The question is at which pressure the mean nearest-neighbour distance of GaAlAs2 (R3m) reaches 2.4465 Å, within 0.0010 Å. I answered it with PBEsol calculations in VASP. My runs are limited to 0, 0.5, 1, 1.5 and 2 GPa, with nothing in between.

My first run was at 0 GPa, which gives 2.4552 Å. The result so far is too high, and pressure usually brings the atoms closer together. That points to 0.5 GPa, and the run there gave 2.4495 Å. Right direction, not far enough. Going on to 1 GPa gives 2.4440 Å. So the search ends without a match. The neighbours 0.5 GPa and 1 GPa straddle 2.4465 Å, and neither is close enough. I would report 1 GPa, which gave 2.4440 Å, and note that a linear estimate places the target near 0.77 GPa.